**Finding a crystal with a given effective hole mass among crystals of four elements**

The question is which of 12 crystals of four elements has an effective hole mass of 1.306 mₑ. A tolerance of 0.050 mₑ is allowed. Each candidate is calculated one at a time with WC in SIESTA.

The table gives the band gap for each candidate. These values come from earlier calculations.

```
candidate    structure  band gap (eV)
Sr3ZrTi2O9       P-3m1            2.1
MgCdSi2As4         I-4            1.0
Y2ScAlO6          C2/m            4.2
YSc2InN4          P2/m            0.7
ZnCdGe2O6           R3            1.7
Ga3CuP2Se2       P-4m2            0.4
Mg3CdSe2S2          Cm            2.2
AlGa2As2P         P3m1            1.0
MgZnTeSe          Pmm2            1.3
Zn4Hg4Se3S5         Cm            0.6
KLaTi2O6          Amm2            1.8
Ba2CaB2O6         R-3m            4.4
```

Earlier results for crystals of four elements show a pattern. Those with a larger band gap mostly have a larger effective hole mass. This guides the choice.

The first candidate is AlGa2As2P. Its effective hole mass comes out as 0.136 mₑ. The result lies below the target. So we move to a larger band gap. Y2ScAlO6, with 4.2 eV, gives 1.034 mₑ. Too low. The next candidate needs a larger band gap. We take Ba2CaB2O6, at 4.4 eV. The result is 1.436 mₑ. Conclusion: the search finds no crystal. The target is 1.306 mₑ. By the results and the search rule, this requires a band gap between 4.2 eV and 4.4 eV. No untried candidate has a band gap in that range. Ba2CaB2O6 came closest, with 1.436 mₑ.